Which of 11 crystals that contain hafnium has a phonon-limited resistivity at 300 K of 15.5 μΩ cm, within 2.0 μΩ cm? We calculated the phonon-limited resistivity at 300 K with r2SCAN in the unnamed plane-wave code, one candidate at a time. Values of the Drude plasma energy from earlier calculations are collected for all candidates in the following table.

```json
[
  {"candidate": "ZrHfCN (R3m)", "Drude plasma energy (eV)": 6.66},
  {"candidate": "HfTaCN (P3m1)", "Drude plasma energy (eV)": 3.56},
  {"candidate": "ZrHfN2 (P4/mmm)", "Drude plasma energy (eV)": 9.11},
  {"candidate": "HfNbSi (Ima2)", "Drude plasma energy (eV)": 3.83},
  {"candidate": "HfTiSi (P4/nmm)", "Drude plasma energy (eV)": 3.93},
  {"candidate": "Hf2Al3Ir (R-3m)", "Drude plasma energy (eV)": 4.11},
  {"candidate": "ScHfSn (P4/nmm)", "Drude plasma energy (eV)": 2.79},
  {"candidate": "HfCo2Si2 (I4/mmm)", "Drude plasma energy (eV)": 4.53},
  {"candidate": "ZrHfAsC (P3m1)", "Drude plasma energy (eV)": 3.47},
  {"candidate": "HfMoSi (Fmmm)", "Drude plasma energy (eV)": 3.73},
  {"candidate": "Hf2TiC3 (P-3m1)", "Drude plasma energy (eV)": 3.72}
]
```

For crystals that contain hafnium, earlier results indicate that the phonon-limited resistivity at 300 K is mostly lower where the Drude plasma energy is higher. The search made use of this relation. We began with ZrHfAsC, for which the phonon-limited resistivity at 300 K is 110.5 μΩ cm. To lower the result, we selected a crystal with a higher Drude plasma energy: ZrHfN2, at 9.11 eV. Its calculation yields 15.1 μΩ cm. With the tolerance met, this crystal is identified as the one sought.